Strain along [0001] under uniaxial stress required for a target volume per atom in ScAl2N3 (P3m1)

The strain along [0001] under uniaxial stress at which ScAl2N3 (P3m1) has a volume per atom of 12.056 Å³ (tolerance 0.010 Å³) is determined from a series of MACE-MPA-0 calculations with MACE 0.3.16. Calculations are available only at 0, +1, +2 and +3 %.

Run 1: 0 %, result 11.990 Å³. The result is too low. The next setting, +1 %, was taken on the side indicated by the fact that stretching a crystal usually gives it more volume. It gave 12.061 Å³. This is within the tolerance of the target, and the search ends.